Finding the share of Ga replaced by Al that gives Ga3InSbAs3 (Cm) a chosen transverse speed of sound

At which share of Ga replaced by Al does the transverse speed of sound of Ga3InSbAs3 (Cm) reach 2.32 km/s, within 0.02 km/s? Calculations with MACE-MPA-0 in MACE answer this. The choice is limited to 0, 33.3, 66.7 and 100 %, since these are the only settings at which runs can be made.

The result of the first run, at 66.7 %, is 2.42 km/s.
This lies above the target. To see which way the value moves, a second run is made at 100 %, which gives 2.54 km/s.
Following a straight line through the last two runs, the target lies near 39 %. The next run uses 33.3 %, the nearest setting, and gives 2.33 km/s.
This is within the tolerance of the target, so the search ends after three runs.